For SiGe (zinc blende), we searched for the thickness of a hydrogen-capped film with (110) faces at which the electron affinity equals 3.409 eV to within 0.020 eV, using AM05 as implemented in SIESTA. We did not relax the structures again. They had already been relaxed with PBEsol. Only the settings 5.9, 9.8, 13.7 and 17.6 Å are accessible in these calculations.

At 13.7 Å, the first calculation yields 3.356 eV.

The result is too low, but with only one point the direction of change is unknown. A second run at 9.8 Å gives 3.255 eV.

The last step went in the wrong direction, so the next run is on the other side, at 17.6 Å. It gives 3.412 eV.

This is within the tolerance of the target, and the search ends here.